For BN (P6_3/mmc), the biaxial strain in the (0001) plane is varied until the density reaches 2.211 g/cm³ within 0.010 g/cm³. All runs use LDA in Quantum ESPRESSO 7.5. Only the settings -3, -1.5, 0, +1.5 and +3 % are supported for runs.

The first run, at 0 %, gives 2.354 g/cm³. The current value is too high. Since stretching a crystal usually lowers its density, the next run uses +3 %, which gives 2.212 g/cm³. The target of 2.211 g/cm³ is met within the tolerance after two runs.